The share of Nb replaced by V needed for a given density of Ta3Nb3AsP5 (Cm)

Here I looked for the share of Nb replaced by V that gives Ta3Nb3AsP5 (Cm) a density of 8.764 g/cm³, allowing a deviation of 0.030 g/cm³. All runs used MACE-MPA-0 in MACE. Since the calculations can only be done at 0, 33.3, 66.7 and 100 %, the question really comes down to which of these settings gets closest.

Starting at 66.7 %, the value is 8.824 g/cm³. Too high so far. To see which way the value moves, a second run was made at 0 %, with the result 9.189 g/cm³. This took the result further from the target. The next run is therefore on the other side, at 100 %, giving 8.672 g/cm³. The search ends without a match. The target of 8.764 g/cm³ falls between the results for the neighbouring settings 66.7 % and 100 %, and both miss it by more than the tolerance. 66.7 % comes closest, with 8.824 g/cm³. Interpolating linearly, the target would be reached at roughly 80 %.